The question is at which share of Si replaced by Al the lattice parameter a of Si5GeSn2 (Cm) reaches 8.0714 Å. A tolerance of 0.0100 Å is allowed. Calculations with PBEsol in VASP answer it. We can run the calculation at 0, 5, 10 and 20 %, and at no other setting.

The search begins at 10 %. This gives 8.1338 Å. The value lies above the target. The direction is not yet known. So we try 20 %, which gives 8.2704 Å. From the last two runs, a straight line gives about 5.4 %. We take 5 %, the nearest setting. It returns 8.1009 Å. Right direction, too small a step. The next run goes further, to 0 %. It returns 8.0717 Å. This is close enough. The search is complete after four runs.